# Finding the pressure that gives TiSiSn2O8 (P3m1) a chosen mean nearest-neighbour distance

At which pressure does the mean nearest-neighbour distance of TiSiSn2O8 (P3m1) come to 1.7260 Å, within 0.0009 Å? I answered this with calculations using PET-MAD-S 1.6+D3(BJ) in UPET 0.3.1. Only 0, 1, 2, 3 and 4 GPa can be used as settings.

At 0 GPa, the first calculation yields 1.7313 Å. I found the value to be too high. As pressure usually brings the atoms closer together, the next setting to try was 2 GPa, and it gave 1.7215 Å.

A straight line through the last two runs reaches the target at about 1.1 GPa. The nearest available setting is 1 GPa, which gives 1.7263 Å. That is close enough to the target of 1.7260 Å, and no further runs were needed.